## Finding the strain along [100] under uniaxial stress that gives Si2N2O (Cmc2_1) a set minimum direct gap

PBE calculations in GPAW are used to find the strain along [100] under uniaxial stress at which Si2N2O (Cmc2_1) has a minimum direct gap of 5.089 eV, to within 0.020 eV. Before the calculations, each structure was relaxed using LDA. The available settings are -2, -1, 0, +1 and +2 %, and no runs can be made at other values.

Initial setting -1 % gives 5.402 eV. The value is above the target, and the direction is not yet known. Second run at +1 % gives 5.214 eV. Drawing a straight line through the last two results gives about +2.3 %. +2 % is the nearest setting and yields 5.096 eV. That is near enough to 5.089 eV, so the search ends after three runs.